Strain along [0001] under uniaxial stress needed for a given density of In2Te3 (R-3m)

This search looks for the strain along [0001] under uniaxial stress at which In2Te3 (R-3m) has a density of 6.68 g/cm³, within 0.01 g/cm³. Each run uses r2SCAN+D3(BJ) in the unnamed plane-wave code. Runs are available only at -2.4, -1.2, 0, +1.2 and +2.4 %.

At -1.2 %, the first run gives 6.63 g/cm³.

The last result was too low. The next setting was chosen on the side indicated by a known effect. That effect is that stretching a crystal usually lowers its density. With -2.4 %, the value is 6.68 g/cm³.

The search finished after two runs. The last result is within the tolerance.